## Matching a required minimum direct gap within crystals that contain germanium

Candidates: 13 crystals that contain germanium. The minimum direct gap of each is calculated in turn with LAK in VASP 6.6.1 until one reaches 4.733 eV within 0.200 eV. The geometries used here come from an earlier relaxation with r2SCAN. The candidates and their known mean atomic mass values are as follows.

```
candidate      structure  mean atomic mass (u)
Si3Ge5              Pmm2                    56
HfSiGe2Sn4O16       Fmmm                    45
Y2Ge2O7            Fd-3m                    40
Mg2TiGeSe6            R3                    64
Mg4Si3GeN8            P1                    23
Ge4PbTe2Se3         I4mm                    99
Li2GeO3           Cmc2_1                    22
SiGeO4            P2_1/c                    27
Si3Ge2SnC2            Cm                    47
Zr2HfGeO8           Amm2                    47
Ge2Sb2S5              Cm                    61
Li2MoGeO6            R-3                    28
Ba2ZnGe2O7       P-42_1m                    50
```

Earlier results for crystals that contain germanium show that a higher mean atomic mass mostly goes with a smaller minimum direct gap. This guides the choice among crystals that contain germanium. Si3Ge5 is calculated first. Its minimum direct gap is 1.183 eV. To raise the value, a crystal with a lower mean atomic mass is taken: Li2GeO3, at 22 u. Its result is 4.760 eV. The target of 4.733 eV is met by this crystal, and the search stops here.